The band gap of 11 crystals of space group I-42d is computed candidate by candidate at the LDA level in SIESTA until a value of 1.19 eV within 0.09 eV is obtained. Values of the formation energy from earlier calculations are given below for all candidates.

| candidate | formation energy (eV/atom) |
|---|---|
| MgCdTe2 | −0.5543 |
| ZnSnAs2 | −0.0940 |
| ScCuSe2 | −0.9141 |
| SiS2 | −0.8741 |
| SiPbAs2 | 0.0403 |
| AlAgSe2 | −0.5469 |
| LiBO2 | −2.8279 |
| TlCuSe2 | −0.1365 |
| AgBO2 | −1.7732 |
| AlAuTe2 | −0.1279 |
| CdSiAs2 | −0.0918 |

For crystals of space group I-42d, it is known from earlier results that the band gap is mostly smaller where the formation energy is higher. This relation is applied when candidates are chosen. The search begins with ZnSnAs2, for which a band gap of 0.00 eV is calculated. The result lies below the target, and the next candidate is therefore MgCdTe2, whose formation energy is lower at −0.5543 eV/atom. A value of 1.62 eV is obtained. A linear estimate from the last two results puts the target near a formation energy of −0.4321 eV/atom. The nearest remaining candidate, AlAgSe2, with −0.5469 eV/atom, yields 1.27 eV. The target of 1.19 eV is thus met by this crystal, and no further candidates were examined.